Among 13 crystals that contain oxygen, we look for a crystal whose mean nearest-neighbour distance equals 1.906 Å within 0.020 Å. Each candidate is calculated in turn with PBEsol in VASP. The table collects the mean atomic mass of the candidates, which we know before starting.

| candidate | structure | mean atomic mass (u) |
|---|---|---|
| Ba2ZrTiO6 | P4mm | 51 |
| Li3VO4 | Pmn2_1 | 17 |
| BaCaCr2O6 | P4/mmm | 38 |
| VMnB2O6 | R-3 | 22 |
| KAlO2 | Fd-3m | 25 |
| Ti2GaCuO6 | R3 | 32 |
| Lu2AlBiO6 | I4/m | 68 |
| Mn3O4 | Fd-3m | 33 |
| ZrGeSn2O8 | I-4 | 44 |
| Zr2TiPb3O9 | P3m1 | 66 |
| LaAgO3 | cubic perovskite | 59 |
| KZr2AlO6 | Amm2 | 34 |
| LaY3O6 | Cm | 50 |

We rely on earlier results for crystals that contain oxygen, in which a higher mean atomic mass mostly accompanies a larger mean nearest-neighbour distance, to select among the candidates.

We start with KZr2AlO6, whose mean nearest-neighbour distance comes out at 1.962 Å.

Being above the target, this points to a crystal with a lower mean atomic mass, and Ti2GaCuO6, at 32 u, yields 1.905 Å.

With this result, the search finds the crystal that matches the target of 1.906 Å.